**Search for the strain along [001] under uniaxial stress at which ScIn2N3 (Cmc2_1) reaches a given transverse strain**

The search looks for the strain along [001] under uniaxial stress that brings the transverse strain of ScIn2N3 (Cmc2_1) to -0.150 % within 0.030 %, using PBEsol calculations in SIESTA. Runs are possible only at -1, -0.5, +0.5 and +1 %.

At +1 %, the first calculation gives -0.324 %. With the value too low, the search moves toward -0.5 % because a crystal that is stretched in one direction usually shrinks across it. That run gives 0.164 %.

From a straight line through the last two results, the target lies near +0.47 %. At +0.5 %, the closest available setting, the result is -0.164 %. This meets the target -0.150 % within the tolerance. The search ends here, after three runs.